This memo reports a search among 11 crystals of two elements for one with a transverse speed of sound of 1.8 km/s, to within 0.1 km/s. Candidates are calculated one after another with PBE+D3(BJ) using VASP 6.6.1. From earlier calculations, the volume per atom of each candidate is:

| candidate | structure | volume per atom (Å³) |
|---|---|---|
| CdS | rock salt | 19.99 |
| HfSe2 | Pa-3 | 23.26 |
| CdO | rock salt | 13.33 |
| ZnSe | wurtzite | 22.69 |
| InSb | zinc blende | 35.04 |
| CdTe | zinc blende | 34.68 |
| CsBr | CsCl type | 39.97 |
| CdSe | wurtzite | 28.66 |
| BiSe | P2_1/c | 29.70 |
| HgSe | wurtzite | 29.61 |
| CdS | wurtzite | 25.17 |

Earlier results for crystals of two elements show that those with a larger volume per atom mostly have a lower transverse speed of sound. This guides the choice of candidates.

Starting with CdTe gives a transverse speed of sound of 1.5 km/s.

That is too low, so a crystal with a smaller volume per atom is next: HgSe, with a volume per atom of 29.61 Å³. It gives 1.2 km/s.

The result for HgSe moved away from the target, against the rule of thumb, so volume per atom is not all that counts. The search continues. Next, CdS (rock salt), picked for its smaller volume per atom of 19.99 Å³ because the last value was too low. It returns 2.5 km/s.

A straight line through the last two results puts the target at a volume per atom of about 25.17 Å³. Of the remaining candidates, CdS (wurtzite) comes nearest (25.17 Å³), and it gives 1.8 km/s.

Since this crystal fits, the search stops after four runs.